We search 9 crystals of space group P6_3mc for one with a minimum direct gap of 7.2 eV, within 0.1 eV, and calculate each candidate in turn with G0W0@PBE in VASP. All structures come from a prior relaxation with PBEsol. For each candidate we already know the mean atomic mass, as listed below.

<table>
<tr><th>candidate</th><th>mean atomic mass (u)</th></tr>
<tr><td>ZrSiC2</td><td>35.8</td></tr>
<tr><td>HfSiC2</td><td>57.6</td></tr>
<tr><td>TaGaC2</td><td>68.7</td></tr>
<tr><td>TiSiC2</td><td>25.0</td></tr>
<tr><td>SiSnC2</td><td>42.7</td></tr>
<tr><td>ZnHgS2</td><td>82.5</td></tr>
<tr><td>KMgAs</td><td>46.1</td></tr>
<tr><td>NaSnN</td><td>51.9</td></tr>
<tr><td>LiCSN</td><td>16.3</td></tr>
</table>

Earlier results for crystals of space group P6_3mc suggest a rule of thumb. If the mean atomic mass is higher, the minimum direct gap is mostly smaller, and this steers the search.

Our first calculation, for SiSnC2, yields 3.2 eV. The value falls short, and LiCSN (mean atomic mass 16.3 u, which is lower) comes next, giving 7.1 eV. So this crystal is the one we look for, found after two runs.